# A target longitudinal speed of sound among crystals of space group Pm-3m

Here the task is to find, among 15 crystals of space group Pm-3m, a crystal whose longitudinal speed of sound is 2.32 km/s, with a tolerance of 0.20 km/s. Each candidate is calculated separately with PBEsol, running Quantum ESPRESSO. Here is the volume per atom of each candidate, as found in earlier calculations.

```json
[
  {"candidate": "Ca4S3O", "volume per atom (Å³)": 20.5},
  {"candidate": "Na4IBr3", "volume per atom (Å³)": 28.0},
  {"candidate": "Na8SeO3", "volume per atom (Å³)": 17.0},
  {"candidate": "K4ICl3", "volume per atom (Å³)": 33.9},
  {"candidate": "La3ScN", "volume per atom (Å³)": 26.4},
  {"candidate": "Na4I3Br", "volume per atom (Å³)": 31.4},
  {"candidate": "Ti3NbH8", "volume per atom (Å³)": 7.2},
  {"candidate": "BaCa3S4", "volume per atom (Å³)": 25.3},
  {"candidate": "Sr3BiAs", "volume per atom (Å³)": 38.8},
  {"candidate": "Cr3AlN", "volume per atom (Å³)": 10.8},
  {"candidate": "K3LiF4", "volume per atom (Å³)": 16.9},
  {"candidate": "Rb4I3F", "volume per atom (Å³)": 44.5},
  {"candidate": "Sc3PbS4", "volume per atom (Å³)": 19.3},
  {"candidate": "TiNb3H8", "volume per atom (Å³)": 7.5},
  {"candidate": "Hf3TaC4", "volume per atom (Å³)": 11.9}
]
```

For crystals of space group Pm-3m, I know from earlier results that the longitudinal speed of sound mostly falls as the volume per atom rises. Where I need a lower longitudinal speed of sound, I pick a candidate whose volume per atom is larger.

To begin, I calculate Na4IBr3 and obtain a longitudinal speed of sound of 3.19 km/s. Too high, then. I move to K4ICl3, whose volume per atom is larger at 33.9 Å³, and get 3.41 km/s. The rule of thumb does not hold for K4ICl3, whose result moved away from the target. Evidently the volume per atom is not everything. The search goes on. Since the value lies above the target, I choose a crystal with a larger volume per atom. This is Sr3BiAs (38.8 Å³), which gives 3.54 km/s. With Sr3BiAs the value went the wrong way, contrary to the rule of thumb. Clearly the volume per atom does not decide everything, and the search continues. Since the value lies above the target, I choose a crystal with a larger volume per atom. This is Rb4I3F (44.5 Å³), which gives 2.40 km/s. That meets the target 2.32 km/s within the tolerance, so the search ends with this crystal.